# Biaxial strain in the (0001) plane and the mean nearest-neighbour distance of Sn3Te2Se (P-3m1)

Calculations with PET-OMAD-S in UPET were used to find at which biaxial strain in the (0001) plane the mean nearest-neighbour distance of Sn3Te2Se (P-3m1) came to 3.053 Å, within 0.001 Å. Runs were possible only at -1.2, 0, +1.2 and +2.4 %.

The first run, at 0 %, gave 3.061 Å. The value so far was too high. Since stretching a crystal usually moves its atoms apart, the next run used −1.2 %, which gave 3.053 Å. That value was close enough to 3.053 Å, and the search stopped there, having taken two runs.